Which of 10 crystals of space group P4mm that contain carbon has a density of states near the Fermi level of 0.7 states/eV per atom, within 0.1 states/eV per atom? The density of states near the Fermi level is calculated for one candidate at a time, with PBE in CP2K.

The mean atomic mass of each candidate is already known:

| candidate | mean atomic mass (u) |
|---|---|
| La3Ti3Al2C2 | 63.8 |
| MgHfOs2C4 | 78.9 |
| Sc2Cu3Ru3C2 | 60.8 |
| Hf3TiCN3 | 79.7 |
| ZrHf3C2N2 | 84.8 |
| Y3Ti3Al2C2 | 48.8 |
| Nb2Cr2CN | 52.6 |
| Hf3TiC2N2 | 79.4 |
| MgTiOs2C4 | 62.6 |
| Hf3MoC2N2 | 85.4 |

Earlier results for crystals of space group P4mm that contain carbon show a trend. Those with a higher mean atomic mass mostly have a lower density of states near the Fermi level. This guides the choice.

The search begins with ZrHf3C2N2. It gives 0.2 states/eV per atom. Too low. We move to a lower mean atomic mass and pick Nb2Cr2CN (52.6 u). The result is 0.4 states/eV per atom. That is too low. So a crystal with a lower mean atomic mass comes next: Y3Ti3Al2C2, whose mean atomic mass is 48.8 u. It gives 0.7 states/eV per atom. This is within the tolerance. It is the crystal we were looking for.